We want the density of BN (zinc blende) to be 3.54 g/cm³, within 0.01 g/cm³. The question is which biaxial strain in the (001) plane gives this. Calculations with PBE in SIESTA answer it. Calculations are available only at -2.4, -1.6, -0.8 and 0 %.

First, a run at -2.4 %. This gives 3.58 g/cm³. The value so far is too high. We know that stretching a crystal usually lowers its density. So the next setting is -0.8 %, on the side this points to. It gives 3.49 g/cm³. A linear estimate from the last two runs gives about -1.69 %. The nearest available setting is -1.6 %. There we get 3.54 g/cm³. That is within the tolerance, and no further run is needed.